Here the question is which of 15 crystals of space group I4/mmm reaches a longitudinal speed of sound of 3.00 km/s within 0.20 km/s, answered by calculating one candidate at a time with PBEsol in CP2K 2026.2. From earlier calculations, the mean nearest-neighbour distance is already known for every candidate. These values are collected below.

| candidate | mean nearest-neighbour distance (Å) |
|---|---|
| Hf2Nb2PC2N | 2.250 |
| SnPb4Se5 | 3.048 |
| SnPb4Te5 | 3.230 |
| NbAl3 | 2.713 |
| Ba2HfSe2S2 | 2.749 |
| Li3Cl2F | 2.124 |
| Cs2Cd2Br5Cl | 2.943 |
| Al2Ru | 2.591 |
| TaAl3 | 2.718 |
| TiAl3 | 2.709 |
| K5Sr2Bi3 | 3.599 |
| NbGe2 | 2.777 |
| Cs5Sr2Bi3 | 3.784 |
| LiHf2 | 3.025 |
| Sr4Sb2O | 2.850 |

Since, for crystals of space group I4/mmm, a larger mean nearest-neighbour distance has mostly been found together with a lower longitudinal speed of sound, this trend served as a guide for the choice.

The first candidate is K5Sr2Bi3, with a calculated longitudinal speed of sound of 2.70 km/s.

Since the value is below the target, the next choice is SnPb4Te5, whose mean nearest-neighbour distance is smaller at 3.230 Å. The result is 3.20 km/s.

The search thus ends with this crystal, which meets the target within the tolerance.